Selection by maximum zone-centre phonon frequency without LO shift among crystals that contain zinc

Which of 11 crystals that contain zinc has a maximum zone-centre phonon frequency without LO shift of 431.18 cm⁻¹, within 7.00 cm⁻¹? To answer this, the maximum zone-centre phonon frequency without LO shift is computed for each candidate in turn, with Stillinger-Weber in LAMMPS. Earlier calculations give the following values of bulk modulus for the candidates.

| candidate | structure | bulk modulus (GPa) |
|---|---|---|
| Zn5CdSe3S3 | P3m1 | 74.21 |
| Zn4CdTe4Se | R3m | 53.59 |
| Zn2Hg4Te3S3 | P3m1 | 65.68 |
| Zn4Cd4Te7Se | P3m1 | 50.73 |
| Zn3HgTe2SeS | P3m1 | 75.38 |
| ZnHg5Te6 | P31m | 43.94 |
| Zn4HgS5 | I-4m2 | 74.69 |
| ZnHgSe2 | Cm | 58.52 |
| ZnSe | zinc blende | 62.51 |
| Zn5CdSe2S4 | P3m1 | 80.63 |
| ZnCdHgSe3 | Imm2 | 56.62 |

For crystals that contain zinc, a higher bulk modulus has in earlier results usually been accompanied by a higher maximum zone-centre phonon frequency without LO shift. The next candidate was selected accordingly.

1. The first calculation, for Zn4Cd4Te7Se, yields a maximum zone-centre phonon frequency without LO shift of 286.20 cm⁻¹.
2. The value falls short of the target. The next candidate therefore has a higher bulk modulus: Zn5CdSe3S3, at 74.21 GPa, which gives 438.87 cm⁻¹.
3. The value exceeds the target. The next candidate therefore has a lower bulk modulus: Zn2Hg4Te3S3, at 65.68 GPa, which gives 431.14 cm⁻¹.

As the result lies within the tolerance, the search ended with this crystal.